We want to find the pressure at which AlGaBN3 (P3m1) has a mean nearest-neighbour distance of 1.7222 Å, allowing 0.0005 Å either way. Each run is a calculation with PET-MAD-S 1.6 in UPET 0.3.1. Runs are available at 0, 1.5, 3 and 4.5 GPa and at no other settings.

We start at 0 GPa and get 1.7316 Å. Our current value is too high. Because pressure usually brings the atoms closer together, the next run uses 3 GPa, and the result is 1.7252 Å.

A straight line through the last two runs reaches the target at about 4.4 GPa. The nearest available setting is 4.5 GPa, which gives 1.7222 Å. With 1.7222 Å at 4.5 GPa, the target is met, and the search is done after three runs.